I searched 8 crystals of space group Amm2 for a Fermi velocity of 9.710 ×10⁵ m/s, with a tolerance of 0.060 ×10⁵ m/s, calculating one candidate at a time with PBE+D3(BJ) in GPAW 26.7.0. All geometries had been relaxed with PBEsol before I ran these calculations. I started from the mean atomic mass, which is known for all candidates:

```
candidate  mean atomic mass (u)
AlInBi2                  139.94
Ca2InSb                   79.18
Ca2CdSb                   78.58
Ca2AlSb                   57.22
Ca2GaSb                   67.91
Ca2GaSn                   67.15
Ca2SnSb                   80.16
Ca2GaPb                   89.27
```

In earlier results for crystals of space group Amm2, the ones with a higher mean atomic mass mostly had a higher Fermi velocity, which is what I used here.

The first run, on Ca2GaSb, gives 3.453 ×10⁵ m/s. The value is too low, so AlInBi2 is tried next for its higher mean atomic mass of 139.94 u. It gives 9.703 ×10⁵ m/s. So this crystal is the answer, after two runs.